We want to find the strain along [11-20] under uniaxial stress at which the mean nearest-neighbour distance of RhRu (P-3m1) comes to 2.6572 Å, to within 0.0005 Å, using MACE-MPA-0 calculations in MACE. The setup allows runs at 0, +1, +2 and +3 % only, and nothing in between.

A first run at 0 % yields 2.6644 Å.

The first run already used the setting at the end of the range, and its value came out too high. Only settings on one side remain, so the next run used +2 %, which gave 2.6574 Å. That result falls inside the tolerance, and the search ends after two runs.